# Finding a target formation energy in crystals that contain magnesium

Which of 12 crystals that contain magnesium has a formation energy of −0.65 eV/atom, within 0.05 eV/atom? We calculate the formation energy one candidate at a time with PET-OMat-S in UPET.

The table lists the mean nearest-neighbour distance of each candidate from earlier calculations.

```json
[
  {"candidate": "MgCo6P4 (P-6m2)", "mean nearest-neighbour distance (Å)": 2.2732},
  {"candidate": "Na2MgSn (P6_3/mmc)", "mean nearest-neighbour distance (Å)": 3.1281},
  {"candidate": "MgHfN2 (I4_1/amd)", "mean nearest-neighbour distance (Å)": 2.2011},
  {"candidate": "Mg2SiGeN4 (Pc)", "mean nearest-neighbour distance (Å)": 1.8542},
  {"candidate": "Mg4SiGe3 (Amm2)", "mean nearest-neighbour distance (Å)": 2.7566},
  {"candidate": "Li2Mg2BiAs (P4mm)", "mean nearest-neighbour distance (Å)": 2.7354},
  {"candidate": "Mg2Si (antifluorite)", "mean nearest-neighbour distance (Å)": 2.7567},
  {"candidate": "Mg3FeS8 (R-3)", "mean nearest-neighbour distance (Å)": 2.2421},
  {"candidate": "Li2MgSiS4 (Pmn2_1)", "mean nearest-neighbour distance (Å)": 2.2459},
  {"candidate": "MgCo4S6 (R-3)", "mean nearest-neighbour distance (Å)": 2.2882},
  {"candidate": "Mg2Pb (antifluorite)", "mean nearest-neighbour distance (Å)": 2.9929},
  {"candidate": "MgAuSb (half-Heusler)", "mean nearest-neighbour distance (Å)": 2.8264}
]
```

Among crystals that contain magnesium, mean nearest-neighbour distance and formation energy mostly rise together: a larger mean nearest-neighbour distance tends to mean a higher formation energy. This guides our choice.

We start with Mg3FeS8, which gives −0.75 eV/atom. Since the result is too low, the next candidate has a larger mean nearest-neighbour distance: MgCo4S6, at 2.2882 Å, giving −0.46 eV/atom. Too high. Next is Li2MgSiS4, whose mean nearest-neighbour distance is smaller, at 2.2459 Å. The result is −1.18 eV/atom. The value is below the target. We move to a larger mean nearest-neighbour distance and try MgCo6P4 (2.2732 Å), which gives −0.65 eV/atom. That matches −0.65 eV/atom. The search ends after four runs.